Selecting among crystals of space group Ibam by volume per atom

Which of 8 crystals of space group Ibam has a volume per atom of 24.797 Å³, within 0.800 Å³? The volume per atom is calculated with PET-OMAD-S in UPET, one candidate at a time. Known values of the mean atomic mass for all candidates are given below.

| candidate | mean atomic mass (u) |
|---|---|
| K2GeAs2 | 60 |
| Mg7GeN6 | 23 |
| LiAg3O2 | 60 |
| K2PbAs2 | 87 |
| Li3AuS2 | 47 |
| Mg7SiN6 | 20 |
| ZnSiO3 | 28 |
| K2TiAs2 | 55 |

Among crystals of space group Ibam, a higher mean atomic mass has mostly gone with a larger volume per atom in earlier results. The search uses this to pick the next candidate. For Mg7SiN6, the first candidate, the volume per atom comes out as 11.363 Å³. Since the value is below the target, K2TiAs2 is chosen for its higher mean atomic mass of 55 u. Its result is 30.685 Å³. Linear estimation places the target at a mean atomic mass near 44 u. Among the candidates left, Li3AuS2 lies nearest, at 47 u, and its result is 16.621 Å³. Over three runs, no crystal with the wanted mean atomic mass was found. The rule guiding the search, together with the results, puts this value between 47 u and 55 u. None of the untried candidates lies in that interval. K2TiAs2 came closest, at 30.685 Å³.